Finding the biaxial strain in the (0001) plane at which GaS (P6_3/mmc) reaches a given volume per atom

A value of the biaxial strain in the (0001) plane is looked for at which the volume per atom of GaS (P6_3/mmc) lies within 0.07 Å³ of 23.10 Å³. The calculations are done in GPAW 26.7.0 with PBE+D3. Runs are restricted to a fixed set of settings, namely 0, +1.5, +3 and +4.5 %.

The search is started at 0 %, where 22.17 Å³ is obtained. So far the result is too low. It is known that stretching a crystal usually gives it more volume. Accordingly, +1.5 % is tried next, and 22.64 Å³ is obtained. By a linear estimate through the last two points, about +3.0 % would be needed. The run is therefore made at +3 %, the nearest available setting, and gives 23.09 Å³. The required accuracy has been reached, and the search is finished with three runs.